At what biaxial strain in the (100) plane would the mean nearest-neighbour distance of MgZn7O8 (Cm) reach 1.9530 Å, within 0.0008 Å? Calculations with PET-OMAD-S+D3(BJ) in UPET were used to find out. Only a fixed set of settings was available for the simulations: -1.6, -0.8, 0, +0.8 and +1.6 %.

At -1.6 %, the starting point, the result was 1.9490 Å.

The value so far was too low. Since stretching a crystal usually moves its atoms apart, the next run used -0.8 %, which gave 1.9527 Å. With that, the target of 1.9530 Å was met, and the search stopped.